# Minimum direct gap screening of crystals of space group Pm against a target value

Using VASP 6.6.1 with PBE+D3(BJ), the minimum direct gap is calculated for candidates from 11 crystals of space group Pm, one at a time, until one reaches 1.200 eV within 0.030 eV.

Earlier calculations give the following values of mean nearest-neighbour distance for the candidates.

| candidate | mean nearest-neighbour distance (Å) |
|---|---|
| CrWO6 | 1.6886 |
| ZrTiSeS5 | 2.3373 |
| In4Se3S | 2.6155 |
| CrTeO6 | 1.7289 |
| GaInSeS | 2.4859 |
| Ga8Te2Se5S | 2.4686 |
| Ga4In4Se7S | 2.5481 |
| Mo4TeSe4S3 | 2.4692 |
| Li2TeH2O | 1.5720 |
| Zr4Se3S5 | 2.5540 |
| ScNbP2Br2 | 2.5118 |

Earlier results for crystals of space group Pm show that those with a larger mean nearest-neighbour distance mostly have a smaller minimum direct gap, and this guides the choice of candidates. ZrTiSeS5 is taken first, and its minimum direct gap is 0.653 eV. Since the result is below the target, CrTeO6 is chosen next for its smaller mean nearest-neighbour distance of 1.7289 Å. Its result is 1.151 eV. Drawing a straight line through the two latest results gives a mean nearest-neighbour distance of about 1.6690 Å. CrWO6, with 1.6886 Å, is the nearest of those remaining and gives 2.356 eV. No crystal meeting the requirement was identified. The results gathered so far, together with the selection rule, indicate a mean nearest-neighbour distance in the range 1.6886 Å to 1.7289 Å. There is no untried candidate in that range. Of the crystals examined, CrTeO6 came nearest, at 1.151 eV.